Screening crystals that contain calcium for a target bulk modulus

Among 16 crystals that contain calcium, one was sought whose bulk modulus came to 162.42 GPa, to within 6.00 GPa. The candidates were calculated one by one with MACE-MPA-0, using MACE.

Values of the formation energy, known for each candidate from earlier work, are given in the table below.

| candidate | structure | formation energy (eV/atom) |
|---|---|---|
| BaCa2PbSe | P4/mmm | −0.898 |
| Sr3CaZn2N4 | Amm2 | −0.627 |
| BaCaHf2O6 | Fm-3m | −3.459 |
| Ca2MgO3 | P-3m1 | −2.942 |
| SrCaZr2O6 | Pmm2 | −3.330 |
| BaCaZn2Ge2 | P-6m2 | −0.497 |
| Ba2SrCaTi4O12 | I4/mmm | −3.234 |
| Ca4SnPbO8 | P2/m | −2.467 |
| CsCaI3 | Cmcm | −1.766 |
| CaSiO3 | cubic perovskite | −2.945 |
| Ca2CdC3N6 | C2/m | −0.667 |
| Ca4As2Se | P-6m2 | −1.154 |
| CaZrCo4Si4 | C2/m | −0.698 |
| CaAl2C2 | P2/m | 0.147 |
| Ca2AlSbO6 | Fm-3m | −2.624 |
| CaLa2HfZn4 | R-3m | −0.217 |

For crystals that contain calcium, earlier work had found that the bulk modulus tended to be lower when the formation energy was higher. This served as a guide in choosing candidates. The search began with CsCaI3, which gave 13.34 GPa. As the value was below the target, SrCaZr2O6 was calculated next, having a lower formation energy, −3.330 eV/atom. It gave 120.07 GPa. This was too low, so a crystal with a lower formation energy was taken next: BaCaHf2O6, whose formation energy was −3.459 eV/atom. It gave 166.27 GPa. It was thus the crystal that had been looked for, with a result matching the target of 162.42 GPa.